Which of 12 crystals that contain phosphorus has a minimum direct gap of 0.84 eV, within 0.10 eV? We calculate the minimum direct gap one candidate at a time with LDA in VASP. The crystal structures used here are relaxed beforehand with PBE.

Below, each candidate comes with its known mean atomic mass.

```
candidate          mean atomic mass (u)
Li2TaPO6 (R-3)                    32.18
Al3Ga2AsP4 (R3m)                  41.92
BP (zinc blende)                  20.89
Al2InP3 (P3m1)                    43.62
Ga8AsP7 (F-43m)                   53.10
B2PN (R3m)                        16.65
Al2AsP (Cm)                       39.96
InP (zinc blende)                 72.90
GaPO4 (P3_121)                    27.45
BP (wurtzite)                     20.89
GaP (zinc blende)                 50.35
Ga6AsP5 (Cm)                      54.01
```

Earlier results for crystals that contain phosphorus show that those with a higher mean atomic mass mostly have a smaller minimum direct gap. We use this to guide the choice. First comes BP (wurtzite), with a result of 2.72 eV. We need a lower result, so we take Al2InP3, with a higher mean atomic mass of 43.62 u. The calculation gives 1.59 eV. A straight line through the last two results puts the target at a mean atomic mass of about 58.71 u. Of the crystals left, Ga6AsP5 comes nearest, with 54.01 u. It gives 0.88 eV. The search therefore ends with this crystal as the one we are looking for.